Search over share of Te replaced by Se for a chosen lattice parameter a of Zn4Cd2Te3S3 (Cm)

At which share of Te replaced by Se does the lattice parameter a of Zn4Cd2Te3S3 (Cm) come to 13.318 Å, within 0.030 Å? Calculations with Stillinger-Weber in LAMMPS answer this. No values are stored for settings other than 0, 33.3, 66.7 and 100 %.

At 33.3 %, the starting run gives 13.671 Å.

At this point the value is too high. To find out which way to go, a run at 0 % is added, and it gives 13.808 Å.

That step moved away from the target. Going to the other side, the run at 66.7 % gives 13.478 Å.

Drawing a straight line through the last two results puts the target near 99 %. The closest setting on offer, 100 %, gives 13.298 Å.

This is within the tolerance, so the search ends here.